# On the biaxial strain in the (010) plane required for a given volume per atom in TiSiO4 (P2)

Using MACE and MACE-MPA-0, a series of runs was performed on TiSiO4 (P2) to locate the biaxial strain in the (010) plane at which its volume per atom equals 16.10 Å³ within 0.05 Å³. Results can be obtained at 0, +1, +2 and +3 %, but not at intermediate or further settings.

Starting at +3 %, the calculation returns 17.03 Å³. The result up to this point is too high. Given that stretching a crystal usually gives it more volume, the setting +1 % is taken next, and it gives 16.43 Å³. The last two runs, joined by a straight line, point to approximately -0.1 %. At 0 %, the closest available setting, the value is 16.13 Å³. The tolerance is satisfied with this run, which concludes the search after three runs.